Dependence of the work function of GaAlAs2 (P4/mmm) on the thickness of a film with (110) faces and search for a target value

Calculations with PBE, performed in GPAW 26.7.0, are used to find the thickness of a film with (110) faces that brings the work function of GaAlAs2 (P4/mmm) to 4.657 eV within 0.020 eV. Runs are possible at 5.4, 8, 10.7 and 13.4 Å only, and no other settings were considered.

A first run at 8 Å gives 4.869 eV.

With the value too high and the direction of change not yet known, a second setting, 13.4 Å, is tried. This gives 4.659 eV.

This is within the tolerance of the target, 4.657 eV, and the search was ended after two runs.